## Screening crystals that contain aluminium by band gap

Among 12 crystals that contain aluminium, one with a band gap of 3.292 eV within 0.200 eV is the goal. We compute the band gap candidate by candidate with PBE0@PBE in GPAW 26.7.0. Before these calculations, the crystal structures had been relaxed with PBE. For every candidate, the mean atomic mass is available beforehand and appears in the table below.

| candidate | structure | mean atomic mass (u) |
|---|---|---|
| AlPO4 | I-4 | 20.3 |
| AlGa2Sb3 | I-4m2 | 88.6 |
| AlGa2InO6 | Cm | 37.7 |
| LaAlO3 | R-3c | 42.8 |
| LaYAl2O6 | R32 | 37.8 |
| La2YAl3O9 | Cmmm | 39.4 |
| GaAlN2 | I-42d | 31.2 |
| AlAgSeS | Cc | 61.5 |
| Al2O3 | C2/m | 20.4 |
| ZrAlAg2BO6 | R3m | 40.1 |
| NaAlO2 | R-3m | 20.5 |
| Al2GaInN4 | Ama2 | 36.8 |

The choice follows a trend from earlier results for crystals that contain aluminium: those with a higher mean atomic mass mostly have a smaller band gap. We begin with GaAlN2 and obtain 4.636 eV. Since the value is too high, the search moves to LaAlO3, whose mean atomic mass is higher at 42.8 u. Its result is 6.691 eV. Against expectation, LaAlO3 lands further from the target. The mean atomic mass alone does not govern the result, so we keep searching. To bring the result down, the next candidate is AlAgSeS, whose mean atomic mass of 61.5 u is higher. It gives 3.241 eV. The search therefore ends with this crystal, after three runs.